## Locating a target ionisation energy for ZnTe (zinc blende) by scanning the thickness of a film with (110) faces

The target is an ionisation energy of 5.404 eV (within 0.010 eV) for ZnTe (zinc blende). Calculations with PBE in GPAW 26.7.0 locate the required thickness of a film with (110) faces. Runs are available at 4.4, 8.7, 13.1 and 17.5 Å and at no intermediate values.

Starting from 13.1 Å, the result is 5.188 eV.

This is too low, and one run does not indicate the direction, so a second run at 17.5 Å follows. It gives 5.172 eV.

The wrong direction was taken last time. A run at 8.7 Å returns 5.231 eV.

Since the previous step did not go far enough, 4.4 Å is tried and returns 5.402 eV.

This value is within the tolerance, and the search stops here after four runs.